For AlN (P4_2/mnm), the maximum zone-centre vibration frequency depends on the share of Al replaced by Sc. The aim is to find the setting that gives 798 cm⁻¹ within a tolerance of 5 cm⁻¹, and optPBE-vdW calculations in VASP 6.6.1 are used for this. Calculations can be carried out at the following settings only: 0, 25, 50, 75 and 100 %.

At 75 %, the calculation yields 702 cm⁻¹. The value falls short of the target, but one run does not show which way to go. A further run at 100 % is made, and 647 cm⁻¹ is obtained. The linear estimate from the last two runs is about 31 %. Since 25 % is the nearest available setting, it is chosen, and it gives 788 cm⁻¹. Since the last step did not go far enough, 0 % is tried next, in the same direction. The result is 801 cm⁻¹. This value is accepted, as it lies within the tolerance of the target.